Ru (hcp): thickness of a film with (10-10) faces required for a given density of states near the Fermi level

Task: find the thickness of a film with (10-10) faces that brings the density of states near the Fermi level of Ru (hcp) to 1.29 states/eV per atom (tolerance 0.02 states/eV per atom). Method: PBE+rVV10L, program: VASP. The geometries come from an earlier relaxation with PBEsol. The calculations are restricted to the settings 4.7, 7, 9.3 and 11.7 Å.

Starting at 4.7 Å gives 1.45 states/eV per atom.
The first run lies at a limit of the range, and its result is too high. Only one direction is left. The run at 7 Å gives 1.42 states/eV per atom.
The step was in the right direction but too small. At 9.3 Å, further along, the value is 1.28 states/eV per atom.
The result lies within the tolerance, and the search stops here, after three runs.